**The volume per atom of InCuO2 (P3m1) as a function of strain along [0001] under uniaxial stress: locating a target value**

Our question concerns InCuO2 (P3m1): which strain along [0001] under uniaxial stress yields a volume per atom of 13.710 Å³ within 0.010 Å³? We proceed by running PBEsol calculations in VASP. Since calculations could be done at 0, +1, +2 and +3 % only, the question must be answered among these values.

We begin at 0 % and obtain 13.623 Å³. The value so far is too low. Since stretching a crystal usually gives it more volume, the next setting to try is +1 %, which gives 13.686 Å³. Still short of the target, we push on to +2 %, where the result is 13.750 Å³. The target of 13.710 Å³ lies between the results for +1 % and +2 %, which are neighbouring settings, but neither result is within the tolerance. The closer of the two is +1 %, at 13.686 Å³. A straight line between them would reach the target at about +1.4 %.